# A worked example: the volume per atom of AlGa6Sb7 (Imm2) as a function of the pressure

Here we want to know what pressure brings the volume per atom of AlGa6Sb7 (Imm2) to 27.9 Å³, within a tolerance of 0.1 Å³. Each step is a calculation with LDA using CP2K 2026.2. Keep in mind that runs can only be done at the following settings: 0, 1.5, 3 and 6 GPa.

To begin, a run at 3 GPa yields 26.6 Å³. So far the value is too low. Since pressure lowers the volume per atom, the next setting should lie on the side this points to, so we try 0 GPa. It gives 27.9 Å³. The run at 0 GPa gives 27.9 Å³, close enough to 27.9 Å³. We can stop here after two runs.